Worked exercise: setting the lattice parameter a of AlAs (zinc blende) through the pressure

We wanted to find the pressure at which the lattice parameter a of AlAs (zinc blende) came to 5.4432 Å, within 0.0070 Å, and answered this with GFN1-xTB calculations in tblite 0.8.0. Runs could be carried out only at 0, 2, 4 and 6 GPa, so the search was restricted to these settings.

The first run, at 0 GPa, gave 5.5783 Å.

Given a value that was too high, and given that pressure usually shortens the lattice parameters, the search moved to 4 GPa. The calculation returned 5.4840 Å.

From the last two runs, a linear estimate put the target at about 5.7 GPa. The nearest setting we could use was 6 GPa. It gave 5.4452 Å.

With the result inside the tolerance around the target of 5.4432 Å, the search finished after three runs.